# Tuning the volume per atom of Ga7InAs7P (Cm) through the biaxial strain in the (001) plane

Calculations with VASP 6.6.1, using PBE, are employed to determine the biaxial strain in the (001) plane at which the volume per atom of Ga7InAs7P (Cm) equals 24.42 Å³ to within 0.05 Å³. Calculations are, however, available only at 0, +1, +2 and +3 %, so the answer must be drawn from these settings alone.

The first run, at 0 %, gives 24.06 Å³.

It is known that stretching a crystal usually gives it more volume. As the result obtained so far is too low, the search moves accordingly to +2 %, where the value is 24.74 Å³.

A linear estimate from the last two points places the target near +1.1 %, so the next run is at +1 %, the closest setting available. It gives 24.40 Å³.

As this is within the tolerance of the target, the search is complete, having required three runs in all.